The task is to find, among 13 crystals of space group P3m1 that contain nitrogen, one with a band gap of 2.126 eV, give or take 0.100 eV. Each candidate is calculated in turn with HSE06 in VASP 6.6.1. The crystal structures were relaxed beforehand with PBE.

The following table lists the known mean atomic mass of each candidate:

| candidate | mean atomic mass (u) |
|---|---|
| Al5InP3N3 | 32.1 |
| AlInBN3 | 32.4 |
| Al4InBN6 | 26.5 |
| Y3Sc2GaN6 | 42.5 |
| In3AsPN | 77.4 |
| Ga2PN | 46.1 |
| ScAl2GaN4 | 28.1 |
| Ga2AsN | 57.1 |
| AlBPN | 20.7 |
| YScAlN3 | 33.8 |
| Al2GaInN4 | 36.8 |
| Ga2SbN | 68.8 |
| B3P2N | 18.1 |

Past calculations on crystals of space group P3m1 that contain nitrogen point to a trend. A higher mean atomic mass mostly comes with a smaller band gap. This guides the choice of candidates.

The search opens with YScAlN3. Its band gap is 1.381 eV. This is below the target. A candidate with a lower mean atomic mass should help, and AlBPN has one, at 20.7 u. Its result is 2.132 eV. That result is close enough to the target of 2.126 eV. The search ends with this crystal.